We search 13 point defects in crystals that contain iodine for one with a change in volume per atom of 2.091 %, within 0.200 %. One candidate at a time is calculated with PET-OMat-S+D3(BJ) in UPET 0.3.1.

From earlier calculations, the distance to the site's neighbours of every candidate is already known:

| candidate | crystal structure | defect | mean distance to neighbours (Å) |
|---|---|---|---|
| RbKIBr | P4/mmm | Te-doped, cell of 32 atoms | 3.415 |
| BiSbSe2I2 | Pmn2_1 | P-doped, cell of 24 atoms | 2.649 |
| BiI | P-1 | Te-doped, cell of 32 atoms | 2.996 |
| SbSeI | Pnma | As-doped, cell of 24 atoms | 2.725 |
| SnPbI4 | R-3m | 6.25% Te | 3.100 |
| Cu3AgI4 | P-43m | Zn-doped, cell of 32 atoms | 2.647 |
| Ca2AsI | P3m1 | 25% Sn | 3.059 |
| CsPbI3 | I4/mcm | 8.33% S | 2.642 |
| SnPb2I4Br2 | P3m1 | S-doped, cell of 36 atoms | 2.765 |
| KIF4 | I4/mcm | Se-doped, cell of 24 atoms | 1.945 |
| LuIO | P4/nmm | Te-doped, cell of 24 atoms | 3.726 |
| Bi2TeI | R-3m | 12.5% Br | 3.028 |
| YIO | P4/nmm | Te-doped, cell of 24 atoms | 3.765 |

Among point defects in crystals that contain iodine, a larger distance to the site's neighbours mostly goes with a larger change in volume per atom, as earlier results show. We use this to choose among the candidates.

Candidate 1 is S-doped SnPb2I4Br2, with a calculated change in volume per atom of -1.687 %.

The value is short of the target, so a crystal with a larger distance to the site's neighbours comes next. For Te-doped LuIO, with 3.726 Å, the result is 2.176 %.

This result is within the tolerance, so this is the crystal being sought.